The aim is to find which of 10 crystals that contain arsenic has a Young's modulus of 81.30 GPa, to within 0.60 GPa. The Young's modulus is calculated with GFN1-xTB in tblite, one candidate at a time.

Earlier calculations provide the mean nearest-neighbour distance of every candidate, as listed in the following table.

| candidate | mean nearest-neighbour distance (Å) |
|---|---|
| AlGa5As6 (C222) | 2.468 |
| Al6As5P (Pm) | 2.397 |
| Al2Ga2InAs2P3 (Cm) | 2.404 |
| AlGaAsP (Pm) | 2.403 |
| AlGa6InAs6P2 (Cm) | 2.443 |
| AlGa5As4P2 (Pmm2) | 2.453 |
| Ga2InAsP2 (Cc) | 2.445 |
| Ga4SbAs2P (Cm) | 2.483 |
| Al2GaBAs4 (P-42m) | 2.257 |
| In3AsP2 (P-4m2) | 2.591 |

Among crystals that contain arsenic, a larger mean nearest-neighbour distance has mostly gone with a lower Young's modulus in earlier results, and the choice of candidates is guided by this.

1. For AlGa5As4P2, the first candidate, the Young's modulus comes out at 70.81 GPa.
2. The value is too low. A crystal with a smaller mean nearest-neighbour distance is taken next, Al6As5P (2.397 Å), and gives 77.03 GPa.
3. Since the result falls short of the target, Al2GaBAs4 is chosen next for its smaller mean nearest-neighbour distance of 2.257 Å. Its value is 91.45 GPa.

Summary of the unsuccessful search: according to the rule used and the results to date, the required mean nearest-neighbour distance lies between 2.257 Å and 2.397 Å. No candidate left untried falls in that range. Closest value: 77.03 GPa, obtained for Al6As5P.